The density of states near the Fermi level of HfRu (CsCl type) as a function of the thickness of a film with (110) faces

The question here is at which thickness of a film with (110) faces the density of states near the Fermi level of HfRu (CsCl type) comes to 0.436 states/eV per atom, to within 0.010 states/eV per atom. Calculations with PBEsol in CP2K are used to find it. The crystal structures used here had been relaxed beforehand with r2SCAN. Keep in mind that runs are possible at 4.5, 9.1, 13.6 and 18.1 Å and at no other settings.

Our starting point is 4.5 Å. There the result is 0.668 states/eV per atom. Too high at the first, end-of-range setting. That leaves settings on one side only. The next, 13.6 Å, gives 0.540 states/eV per atom. We moved in the right direction but did not go far enough. The next run is at 18.1 Å, further on, and gives 0.440 states/eV per atom. The result is within the tolerance of the target value, so no further runs are needed. In total the search took three runs.